At which thickness of a film with (10-10) faces does BN (wurtzite) have an electron affinity of 0.878 eV, within 0.050 eV? We answer this question with r2SCAN calculations in VASP 6.6.1. Only the settings 4.4, 6.6, 8.8 and 11 Å are open to us for calculations.

The first run, at 11 Å, gives 2.240 eV. I start at one end of the range, and the result is too high. This leaves settings on one side only. With 8.8 Å, the value becomes 2.227 eV. We are moving the right way but have not yet reached the target, so we continue to 4.4 Å and obtain 0.854 eV. This meets the target of 0.878 eV within the tolerance, and the search finishes after three runs.